## Which of the crystals that contain sulfur has the wanted minimum direct gap

Here are 13 crystals that contain sulfur. We want one whose minimum direct gap comes to 0.74 eV, within 0.07 eV. Candidates are calculated one after another with PBEsol in Quantum ESPRESSO 7.5. A separate method, PBE, was used to relax the structures first. The mean atomic mass of each candidate is known in advance, as the table shows:

\begin{tabular}{lrr}
\hline
candidate & structure & mean atomic mass (u) \\
\hline
GePb3S4 & P4/mmm & 102.81 \\
Na2S & antifluorite & 26.01 \\
CdZnS2 & P3m1 & 60.48 \\
Zn2CdHgS4 & P3m1 & 71.50 \\
Zr3HfS8 & Pmm2 & 59.05 \\
Hf2S3O & P2\_1 & 78.19 \\
Na2S & Pnma & 26.01 \\
Ag3SI & R32 & 96.51 \\
Zn4HgS5 & R3m & 62.24 \\
Ba2TaBiS6 & R-3 & 85.70 \\
Pb8Te3Se3S2 & Pmm2 & 146.34 \\
ScAgS2 & R3m & 54.24 \\
Sr2SO & R-3m & 55.82 \\
\hline
\end{tabular}

Among crystals that contain sulfur, a higher mean atomic mass usually goes with a smaller minimum direct gap. The search uses this as a guide.

1. The search opens with Na2S (antifluorite). Its minimum direct gap is 2.34 eV.
2. This is above the target. A candidate with a higher mean atomic mass should help, and Ba2TaBiS6 has one, at 85.70 u. Its result is 1.06 eV.
3. The last two results define a straight line. It reaches the target at a mean atomic mass of roughly 100.62 u. GePb3S4, at 102.81 u, is the nearest candidate left, and it gives 0.18 eV.
4. Drawing a straight line through the last two results suggests a mean atomic mass of about 91.92 u. Next is Ag3SI, which comes nearest with 96.51 u. It returns 0.76 eV.

This crystal is the one the search was looking for.